# Screening films that contain tellurium for a target electron affinity

Using PBE+D3 in SIESTA 5.4.2, we calculate the electron affinity of one candidate after another from 9 films that contain tellurium until one comes within 0.020 eV of 3.255 eV. The crystal structures had been relaxed beforehand with another method, PBEsol. Each candidate's band gap, known from earlier work of this kind, is given in the table that follows.

\begin{tabular}{lrrr}
\hline
candidate & crystal structure & film & band gap (eV) \\
\hline
Cd5Te4S(11-20) & R3m & 6.8 Å & 1.729 \\
Zn5Te4Se(100) & Imm2 & 6.4 Å & 1.879 \\
CdTe(10-10) & P3\_121 & 9.1 Å & 0.709 \\
MgCdTeS(11-20) & P3m1 & 8.6 Å & 2.133 \\
Zn2TeSe(11-20) & R3m & 4.1 Å & 2.910 \\
MgZn2Cd2Te5(010) & Imm2 & 6.7 Å & 1.795 \\
Hg2TeSe(11-20) & R3m & 4.5 Å & 1.679 \\
Hg5Te4S(100) & Imm2 & 6.8 Å & 1.189 \\
ZnHgTeSe(11-20) & P3m1 & 4.3 Å & 2.363 \\
\hline
\end{tabular}

Among films that contain tellurium, a larger band gap has mostly gone together with a smaller electron affinity in earlier results, and this is used to choose among the candidates.

The first candidate is MgCdTeS(11-20), whose electron affinity comes out as 3.593 eV. As the result lies above the target, the next choice is ZnHgTeSe(11-20), with a larger band gap of 2.363 eV. It gives 3.273 eV. The result fits the target, so this is the crystal in question. In all, two runs were made.